The target was an effective electron mass of 0.8 mₑ, within 0.1 mₑ, and the candidates were 13 crystals of four elements. I calculated them one at a time with PBE in VASP.

For each candidate, the band gap from earlier calculations is shown in the table.

\begin{tabular}{lrr}
\hline
candidate & structure & band gap (eV) \\
\hline
Mg3Zn2CdTe6 & Pm & 1.2 \\
Sr2SiN2Cl2 & C2/m & 2.6 \\
ZnCd3Te2Se2 & Fmm2 & 0.5 \\
Zr3SiGe2O12 & P2 & 4.5 \\
KYSn2O6 & P4/mmm & 1.2 \\
Mg3ZnSi2O8 & R-3m & 3.5 \\
LaYAl2O6 & Pm & 2.2 \\
CsBa2AsCl2 & P-6m2 & 1.1 \\
SrCaNCl & R3m & 2.1 \\
ZrSi2GeO8 & Pm & 1.5 \\
AlGaCu2O4 & P2/m & 1.3 \\
K2TiWO6 & R3m & 2.2 \\
MgZn6CdO8 & Cm & 0.8 \\
\hline
\end{tabular}

In earlier results for crystals of four elements, the effective electron mass was mostly larger when the band gap was larger, which I used to pick the next candidate. My first pick was Mg3Zn2CdTe6, with a result of 0.1 mₑ. Too low, so I moved to a larger band gap and tried Mg3ZnSi2O8, whose band gap is 3.5 eV. The result was 0.4 mₑ. The result fell short, so the next pick was Zr3SiGe2O12, which has a larger band gap (4.5 eV). That gave 0.7 mₑ. That matched the target of 0.8 mₑ within the tolerance, which made this crystal the answer.